Calculations with PBE in VASP were run one candidate at a time to find which of 11 crystals that contain zinc gives a band gap of 2.39 eV within 0.10 eV. The mean nearest-neighbour distance of each candidate was already known from earlier calculations and is listed below.

| candidate | structure | mean nearest-neighbour distance (Å) |
|---|---|---|
| ZnCd3Te4 | P-43m | 2.76 |
| Mg2Zn5SeS6 | R3m | 2.38 |
| ZnBe3Se3S | R3m | 2.22 |
| Ca2Zn5O7 | R3m | 2.02 |
| Ba3Mg2ZnB3O9F3 | R3 | 1.77 |
| Zn2CdCuO4 | Amm2 | 2.00 |
| MgZnAg6 | P4/mmm | 2.89 |
| Zn3CdSe2S2 | Fmm2 | 2.43 |
| Mg2ZnGe | Cmcm | 2.65 |
| MgZnGeSnO6 | R3 | 1.97 |
| YZn | CsCl type | 3.10 |

The choice was guided by earlier results for crystals that contain zinc, among which a larger mean nearest-neighbour distance mostly went with a smaller band gap.

Ca2Zn5O7 was calculated first. Its band gap came out at 1.07 eV. With the result too low, the search moved to a smaller mean nearest-neighbour distance: Ba3Mg2ZnB3O9F3 (1.77 Å), which gave 3.95 eV. By linear estimate, the target corresponded to a mean nearest-neighbour distance of about 1.91 Å. MgZnGeSnO6 was the closest remaining match at 1.97 Å and gave 2.18 eV. The search was closed after three runs with no crystal found. The guiding rule and the results placed the required mean nearest-neighbour distance between 1.77 Å and 1.97 Å. No remaining candidate had a mean nearest-neighbour distance in that interval. The nearest value recorded was 2.18 eV, for MgZnGeSnO6.